The goal is a crystal with a density of 2.9 g/cm³, within 0.3 g/cm³. The candidates are 11 crystals that contain tin. We compute them one after another with PBEsol in the unnamed plane-wave code. The following table gives the known mean atomic mass for all candidates.

| candidate | mean atomic mass (u) |
|---|---|
| GeSnSe4 (P-42_1m) | 84.54 |
| SiSn2CO8 (P3m1) | 33.79 |
| HfSnS4 (I-4) | 70.91 |
| Co3Ni3Sn4S4 (Cm) | 68.28 |
| CoRu2Sn (Pm-3m) | 94.95 |
| Sn3PbS4 (Pm-3m) | 86.45 |
| HfSn2 (P6_222) | 138.64 |
| MgSnAsP (I2_12_12_1) | 62.23 |
| ZrNi4Sn (F-43m) | 74.12 |
| Cu2AgSn3 (R-3c) | 98.52 |
| CdSn4Te5 (I4) | 122.53 |

Earlier results for crystals that contain tin show that a higher mean atomic mass mostly goes with a higher density. This trend guides the choice of candidates.

We start with Cu2AgSn3, which gives 8.3 g/cm³.

The result is too high. We therefore pick a crystal with a lower mean atomic mass: SiSn2CO8, at 33.79 u. It gives 2.8 g/cm³.

With this result inside the tolerance, the search identifies this crystal and stops.